The electron affinity across films with (10-10) faces that contain selenium and how to locate a target value

Which of these 15 films with (10-10) faces that contain selenium has an electron affinity of 4.41 eV, within 0.04 eV? We calculate the electron affinity with HSE06@PBE in GPAW, one candidate at a time. The structures used here had already been relaxed with another method, PBE.

For each candidate, the band gap is known from previous calculations. We list these values first.

```
candidate             crystal structure                     film  band gap (eV)
Zn3SeS2(10-10)                        –  10 Å, Se at the surface          2.757
MgCd2Se3(10-10)                  P6_3mc                    3.8 Å          2.836
Pb6SeS5(10-10)                    P-3m1                    3.7 Å          1.560
Mg3Te2Se(10-10)                       –  12 Å, Se at the surface          3.127
Zn2SeS(10-10)                    P6_3mc                    6.8 Å          2.757
MgZnSe2(10-10)                   P6_3mc                    3.6 Å          3.410
HgSe(10-10)                      P3_221                   12.4 Å          2.107
Mg3Cd3Te2SeS3(10-10)               P31m                   19.5 Å          2.244
MgCdSe2(10-10)                   P6_3mc                    3.7 Å          3.059
CdSe(10-10)                    wurtzite                   11.4 Å          1.842
Mg6Te2SeS3(10-10)                  P31m                   12.8 Å          3.333
ZnSe(10-10)                    wurtzite                   10.5 Å          2.575
Zn3Te2Se(10-10)                       –  11 Å, Se at the surface          2.196
Pb3Te2Se(10-10)                   P-3m1                   15.8 Å          1.062
Mg2Zn3SnSe3S3(10-10)               P31m                   18.1 Å          1.931
```

Among films with (10-10) faces that contain selenium, a larger band gap has mostly gone with a smaller electron affinity in earlier results. This tells us where to look first. Our first calculation is for Mg3Cd3Te2SeS3(10-10), with a result of 4.15 eV. The result is below the target, so the next candidate should have a smaller band gap. We take CdSe(10-10), whose band gap is 1.842 eV, and get 4.42 eV. This crystal is the one we were looking for, since its result lies within the tolerance of the target.